This search goes through 13 crystals that contain vanadium, one at a time, until one shows a maximum zone-centre phonon frequency without LO shift of 283.2 cm⁻¹ within 20.0 cm⁻¹. Method: PET-OMat-S in UPET. Known mean nearest-neighbour distance of the candidates, taken from earlier calculations:

```
candidate             mean nearest-neighbour distance (Å)
VGe2B (R3m)                                          2.29
VPtSi (half-Heusler)                                 2.52
VWN2 (P-3m1)                                         2.11
TiV2W (Heusler)                                      2.68
VFe2N3 (P-3m1)                                       2.02
HfTaVC3 (P-3m1)                                      2.19
Hf5VC4 (P-3m1)                                       2.21
TiVO4 (Pnc2)                                         1.90
V2Ni5Pd5 (Pmmm)                                      2.57
ZrVCo4Si4 (C2/m)                                     2.33
VMo2N3 (Pmn2_1)                                      2.12
LaVMo2 (P2/m)                                        2.61
Nb3VB4 (Pm)                                          2.11
```

Among crystals that contain vanadium, a larger mean nearest-neighbour distance has mostly gone with a lower maximum zone-centre phonon frequency without LO shift in earlier results, so that guides which candidate to try. VFe2N3 is calculated first and gives 478.7 cm⁻¹. That is too high, so the next candidate should have a larger mean nearest-neighbour distance: VGe2B, with 2.29 Å, which gives 503.3 cm⁻¹. For VGe2B the value moved away from the target, against the rule of thumb. The mean nearest-neighbour distance alone does not decide, and the search continues. Since the value is too high, V2Ni5Pd5 is tried next for its larger mean nearest-neighbour distance of 2.57 Å. It gives 260.3 cm⁻¹. A straight line through the last two results puts the target at a mean nearest-neighbour distance of about 2.54 Å. Of those left, VPtSi comes nearest (2.52 Å) and gives 277.9 cm⁻¹. The search ends here, with this crystal as the answer.